**A crystal with a chosen formation energy from among crystals that contain germanium**

This section follows a search among 9 crystals that contain germanium for a formation energy of -0.33 eV/atom, within 0.02 eV/atom, in which the candidates are calculated one at a time with PW91 in Quantum ESPRESSO.

The volume per atom of each candidate is already known from earlier calculations and is listed in the following table.

```
candidate	volume per atom (Å³)
TiWGe (R3m)	16.248
GeTe (zinc blende)	38.389
Mo2Si3Ge (Amm2)	14.067
Ta2Si3Ge (Amm2)	15.227
CdAg2Ge (Heusler)	19.183
W2Si3Ge (Amm2)	14.151
LiAg2Ge (Heusler)	16.666
GeTe (rock salt)	27.190
ZnAg2Ge (Heusler)	17.581
```

Among crystals that contain germanium, a larger volume per atom has mostly gone together with a higher formation energy in earlier results. The search makes use of this tendency.

The first candidate is GeTe (rock salt), whose formation energy comes out as -0.08 eV/atom. As the last result is too high, we move to ZnAg2Ge, whose volume per atom is smaller at 17.581 Å³, and obtain 0.15 eV/atom. That ZnAg2Ge moves the result away from the target runs against the rule of thumb and indicates that more than the volume per atom is involved. The search continues from here. Since the result exceeds the target, we turn to a smaller volume per atom and take Mo2Si3Ge, with 14.067 Å³, which gives -0.34 eV/atom. This meets the target -0.33 eV/atom within the tolerance, and the search among the crystals concludes after three runs.